The aim of this part of the work was to locate the strain along [11-20] under uniaxial stress for which the Fermi velocity of VMoN2 (P-6m2) equals 4.060 ×10⁵ m/s within a tolerance of 0.008 ×10⁵ m/s. The calculations were carried out with PBE in VASP. Since runs are possible only at 0, +0.5, +1 and +1.5 %, the answer is restricted to these values.

At 0 %, the initial run gives 4.116 ×10⁵ m/s. With the first run at the edge of the range giving too high a value, the search could continue in one direction only, and the run at +1 % then gave 4.036 ×10⁵ m/s. Drawing a straight line through the last two points suggests that the target is reached at roughly +0.70 %. At the nearest available setting, +0.5 %, the calculation yields 4.075 ×10⁵ m/s. No available setting reached the target of 4.060 ×10⁵ m/s within the tolerance. Although it lies between the results for the adjacent settings +0.5 % and +1 %, both miss it, with +0.5 % coming closest at 4.075 ×10⁵ m/s. A straight line between the two results would reach the target at about +0.69 %.